### Crystals of space group P2/m screened by bulk modulus

Task: among 13 crystals of space group P2/m, find one with a bulk modulus of 287.0 GPa (tolerance 8.0 GPa). Method: PET-OMat-S, in UPET, one candidate per run.

For each candidate, the mean nearest-neighbour distance is already available from earlier calculations:

| candidate | mean nearest-neighbour distance (Å) |
|---|---|
| CoAu3Sn4 | 2.6769 |
| LaAlGaAu3 | 2.7892 |
| TiTaNb2C4 | 2.2164 |
| LaVMo2 | 2.6131 |
| CuAu3Sn4 | 2.7696 |
| CoIr2RuSi8 | 2.3821 |
| RuMoTe2Se2 | 2.5647 |
| Cu2AgRh | 2.6719 |
| HfWMo2N4 | 2.1989 |
| CoNiPd2 | 2.6293 |
| ZrHf2WN4 | 2.2322 |
| Al3Cu2Ru5 | 2.5737 |
| CoNi2AuSn4 | 2.5765 |

In earlier results for crystals of space group P2/m, the bulk modulus is mostly lower where the mean nearest-neighbour distance is larger. This is used to select among the candidates. Run 1, LaVMo2: 86.9 GPa. Since the last result is too low, the next candidate has a smaller mean nearest-neighbour distance: HfWMo2N4, at 2.1989 Å, giving 316.9 GPa. Estimate (straight line, last two results): mean nearest-neighbour distance of 2.2527 Å. Remaining candidate closest to it: ZrHf2WN4, 2.2322 Å. Result: 278.2 GPa. The result falls short of the target. Next: TiTaNb2C4, whose mean nearest-neighbour distance is smaller (2.2164 Å). Result: 284.4 GPa. The result matches the target 287.0 GPa, so this is the crystal looked for. The search stops after four runs.